### Screening of crystals of space group Pmmm for a target density of states near the Fermi level

The task is to find, among 8 crystals of space group Pmmm, one with a density of states near the Fermi level of 0.40 states/eV per atom within 0.03 states/eV per atom. Candidates are calculated one by one with revPBE in GPAW. Before these calculations, the structures had been relaxed with PBE. The mean atomic mass of each candidate is already known:

```
candidate    mean atomic mass (u)
Co2NiIr                        92
TiCoCu2                        58
HfTaV2Si4                      72
Sc2Cu3Ru3C2                    61
CaNiSO                         37
CoNiPdRu                       81
MnCoPd2                        82
HfTaMo2Si4                     83
```

For crystals of space group Pmmm, earlier results link a higher mean atomic mass to a higher density of states near the Fermi level in most cases. The choice of the next candidate follows this trend. The search starts with HfTaMo2Si4, which gives 0.58 states/eV per atom. Too high, so the search moves to a lower mean atomic mass. The choice is HfTaV2Si4, with 72 u, which gives 0.61 states/eV per atom. Against the rule of thumb, HfTaV2Si4 moved the result away from the target. The mean atomic mass alone does not decide the outcome. To lower the result, a crystal with a lower mean atomic mass is taken: Sc2Cu3Ru3C2 (61 u). Its result is 0.42 states/eV per atom. The result lies within the tolerance, so this crystal is the one sought. The search took three runs.